Which of 11 films that contain magnesium had a surface energy of 1.39 J/m², within 0.03 J/m²? To find out, we calculated the surface energy of one candidate at a time, using PET-OMAD-S in UPET 0.3.1.

The following table shows the mean nearest-neighbour distance for each candidate, taken from earlier calculations.

| candidate | crystal structure | film | mean nearest-neighbour distance (Å) |
|---|---|---|---|
| MgGeSb2(11-20) | P3m1 | 6.6 Å | 2.6522 |
| BaMgAgGe2(100) | I-4m2 | 4.5 Å | 2.6969 |
| CaMgTe2(11-20) | P3m1 | 11.8 Å | 2.8189 |
| Ca6MgAu(100) | C2/m | 11.8 Å | 2.9518 |
| MgZn3SeS3(11-20) | R3m | 5.9 Å | 2.3002 |
| Mg2SeS(100) | Pmmn | 5.6 Å | 2.5550 |
| MgCdTe2(11-20) | R3m | 6.9 Å | 2.7525 |
| MgGeO3(001) | C2/m | 22.9 Å | 1.8003 |
| CaMg2Bi2(11-20) | P-3m1 | 7.2 Å | 2.9374 |
| MgSe(001) | rock salt | 8.2 Å | 2.6670 |
| MgInBr3(001) | Pnma | 7.6 Å | 2.7127 |

Our choice was guided by earlier results for films that contain magnesium. In those, a larger mean nearest-neighbour distance had mostly come with a lower surface energy. The search started with CaMg2Bi2(11-20). The calculation gave 0.59 J/m². This was too low, so next we chose a crystal with a smaller mean nearest-neighbour distance: MgZn3SeS3(11-20), whose mean nearest-neighbour distance is 2.3002 Å. It gave 0.49 J/m². The calculation for MgZn3SeS3(11-20) moved away from the target. This went against the rule of thumb, so the mean nearest-neighbour distance did not tell the whole story. The search continued. We were below the target. Following the rule of thumb, we tried MgGeO3(001), whose mean nearest-neighbour distance of 1.8003 Å is smaller. The result was 1.39 J/m². Since this matched the target of 1.39 J/m² closely enough, we had found the crystal we wanted.